Calculations with LDA in the unnamed plane-wave code were used to find the strain along [110] under uniaxial stress at which NaIO4 (I4_1/a) has a density of 4.631 g/cm³, within 0.004 g/cm³. No runs can be made at settings other than -2.4, -1.2, 0, +1.2 and +2.4 %.

A first run was made at 0 % and gave 4.622 g/cm³. It is known that stretching a crystal usually lowers its density. With the current value too low, the search was therefore moved to -2.4 %, where 4.668 g/cm³ was found.

Between -2.4 % and 0 % the target is passed, so the next run was placed at -1.2 %, which gave 4.644 g/cm³. No setting was found that meets the tolerance. The target of 4.631 g/cm³ lies between the results for the neighbouring settings -1.2 % and 0 %, but neither is close enough. The closest is 0 %, with 4.622 g/cm³. A straight line between the two results reaches the target at about -0.5 %.